We want the strain along [001] under uniaxial stress at which Sr2HfTiO6 (P4/mmm) has a minimum direct gap of 4.800 eV, to within 0.007 eV. The runs below use GLLB-SC in GPAW 26.7.0. Before these calculations, all structures had been relaxed with PBEsol. Only the settings -1.2, 0, +1.2 and +2.4 % can be used here, so any value in between has to be judged from these runs.

Run 1 is at 0 % and yields 4.847 eV. That is too high, and a single run does not tell us which way to move. A second run at +2.4 % gives 4.752 eV.

From a linear estimate through the last two points, the target should be reached at roughly +1.2 %. Running at the nearest setting, +1.2 %, gives 4.802 eV. The target is met at +1.2 %, with 4.802 eV.